### Selection of crystals that contain arsenic with a given Young's modulus

Among 11 crystals that contain arsenic, a crystal with a Young's modulus within 3.00 GPa of 91.90 GPa is sought. Each candidate is calculated in turn with MACE-MPA-0, using MACE 0.3.16. The volume per atom of each candidate, known from earlier calculations, is listed below.

```
candidate   structure  volume per atom (Å³)
AlAs        NiAs type                18.552
Ga4As3P         P-43m                22.890
GaIn4As5          R3m                28.605
Ga5As4P         I-4m2                23.058
Ga4SbAs2P        Pmm2                24.267
MgGeAsP           P-4                23.898
GaIn2As2P       I-4m2                26.708
B8Sb4AsP3       I-4m2                15.203
Ti2InFe4As       R-3m                13.082
In3AsP2          P3m1                27.628
AlGa2SbAs2       Imm2                25.544
```

Among crystals that contain arsenic, a larger volume per atom has mostly gone with a lower Young's modulus in earlier results, and the search uses this as a guide. We start with Ti2InFe4As, which gives 187.56 GPa. The value is too high, so we turn to GaIn2As2P, whose volume per atom is larger at 26.708 Å³. Its result is 67.91 GPa. A linear estimate from the last two results places the target near a volume per atom of 23.976 Å³. The closest remaining candidate is MgGeAsP, at 23.898 Å³, with 57.30 GPa. MgGeAsP does not follow the expected trend: its result moved away from the target. Other factors besides the volume per atom matter, and further candidates are calculated. Being below the target, this calls for a smaller volume per atom. AlAs, at 18.552 Å³, gives 91.33 GPa. This result lies within the tolerance, so this crystal is the one looked for.